Among 11 crystals that contain antimony, we want one with a shear modulus of 37.54 GPa, accepting a deviation of up to 1.00 GPa. The candidates are run one by one with PET-OMat-S in UPET. Previous calculations supply the mean nearest-neighbour distance of each candidate. They are summarised in the following table.

| candidate | mean nearest-neighbour distance (Å) |
|---|---|
| GaSbO4 (C2/m) | 1.93 |
| AlIn4Sb4As (P1) | 2.70 |
| Al3SbAsP (C222_1) | 2.47 |
| Al4BiSb3 (Cm) | 2.71 |
| AlGa3Sb2P2 (Cm) | 2.47 |
| Al2In4Sb3N3 (P3m1) | 2.34 |
| In3Sb2P (I-4m2) | 2.75 |
| TaSbS8 (P422) | 2.24 |
| GaB2SbAs2 (I-4m2) | 2.24 |
| Al7Sb3AsP3 (P1) | 2.46 |
| Al3Ga4InSb4As4 (Pm) | 2.57 |

We let earlier results guide the search. For crystals that contain antimony, those with a larger mean nearest-neighbour distance have mostly shown a lower shear modulus. The first candidate is GaB2SbAs2, and its shear modulus comes out as 61.78 GPa. The result is above the target, which points to a crystal with a larger mean nearest-neighbour distance. Next is AlIn4Sb4As (2.70 Å), giving 21.23 GPa. Too low. We therefore moved to a smaller mean nearest-neighbour distance and took Al7Sb3AsP3, with 2.46 Å. It yields 36.92 GPa. This crystal is the one we were looking for, so the search stops here.